Which of 8 crystals that contain tantalum has a formation energy of −0.9870 eV/atom, within 0.0700 eV/atom? To answer this, we calculate the formation energy of one candidate after another with PBE in SIESTA 5.4.2.

The known values of the mean atomic mass for the candidates are given in the following table.

| candidate | structure | mean atomic mass (u) |
|---|---|---|
| TaNbO4 | Cmmm | 56.31 |
| TaMo3 | Cmmm | 117.20 |
| TaVSe5 | Cmmm | 89.54 |
| YTaW4 | F-43m | 167.54 |
| Ta2Nb2VN5 | C2/m | 66.87 |
| TaSbSe4 | Cmmm | 103.10 |
| TaNbAs2O10 | Pm | 41.69 |
| TiTaNbIr9 | P4mm | 170.98 |

Among crystals that contain tantalum, a higher mean atomic mass has mostly gone together with a higher formation energy in earlier results. We use this tendency to choose among the candidates. For TaNbO4, the first candidate, the formation energy is found to be −2.6098 eV/atom. Too low a value calls for a higher mean atomic mass. The next candidate is TaMo3, at 117.20 u, and it yields −0.0684 eV/atom. Joining the last two results by a straight line, we expect the target at a mean atomic mass of roughly 95.19 u. Among the candidates left, TaVSe5 (89.54 u) is nearest, and its result is −0.1907 eV/atom. The value lies above the target, which points to a crystal with a lower mean atomic mass. For Ta2Nb2VN5, with 66.87 u, the result is −1.1428 eV/atom. The closest result of the search was −1.1428 eV/atom, obtained for Ta2Nb2VN5. It does not complete the exercise, however. The rule applied throughout, combined with the results so far, confines the wanted mean atomic mass to the interval from 66.87 u to 89.54 u, and no untried candidate has a value there. After four runs, the search is ended without a crystal being found.